We search 10 crystals of space group P-3m1 for one with a maximum zone-centre phonon frequency without LO shift of 390 cm⁻¹ within 20 cm⁻¹, calculating maximum zone-centre phonon frequency without LO shift with PET-OMAD-S in UPET for one candidate at a time.

The mean atomic mass of each candidate is known beforehand and listed below.

| candidate | mean atomic mass (u) |
|---|---|
| SiGe2 | 57.78 |
| Ca2MgS3 | 33.44 |
| Ti2VC2N | 30.78 |
| CaCd2Sb2 | 101.68 |
| Sr2CaO3 | 43.89 |
| Mg3Bi2 | 98.17 |
| SrMg2Sb2 | 75.95 |
| BaCd2Sb2 | 121.13 |
| K2PtC2 | 59.46 |
| SrCd2Sb2 | 111.19 |

Previous results for crystals of space group P-3m1 establish a tendency for the maximum zone-centre phonon frequency without LO shift to be lower where the mean atomic mass is higher. The search makes use of this.

Starting with Ti2VC2N, the maximum zone-centre phonon frequency without LO shift is 705 cm⁻¹.

Since the result is too high, the next candidate has a higher mean atomic mass. SiGe2, with 57.78 u, gives 393 cm⁻¹.

The crystal therefore matches the target of 390 cm⁻¹ within tolerance, after two runs.